**Looking through crystals of space group R3 for a given elastic constant C44**

Among 11 crystals of space group R3, which one reaches an elastic constant C44 of 94 GPa, to within 2 GPa? Candidates are calculated one by one with PET-OMAD-S in UPET.

Earlier calculations provide the volume per atom for all candidates, listed here.

```
candidate   volume per atom (Å³)
Zr3Ge3N8                  12.419
Ru4Si3Pb                  14.410
Ge3Sn3N8                  13.077
Ga7Sb3As4                 25.026
Ga7Sb3AsP3                23.662
Li2MoSnO6                 10.377
Mg6TeSe5                  27.242
Ru4Si3Ge                  13.169
CuAuSn2                   20.441
Ru4Si3Sn                  13.947
Zn2WGeO6                  11.861
```

The choice is guided by earlier results for crystals of space group R3. In these, crystals with a larger volume per atom mostly have a lower elastic constant C44.

First candidate: Ru4Si3Pb, with an elastic constant C44 of 80 GPa. Too low, so I pick Zn2WGeO6, whose volume per atom is smaller at 11.861 Å³. Its result is 41 GPa. The result for Zn2WGeO6 goes against the guide, so volume per atom cannot be the only factor. The search continues from here. Since the value is too low, a smaller volume per atom is needed. Li2MoSnO6 has 10.377 Å³ and gives 94 GPa. The search is complete after three runs, since this crystal is the one that was looked for.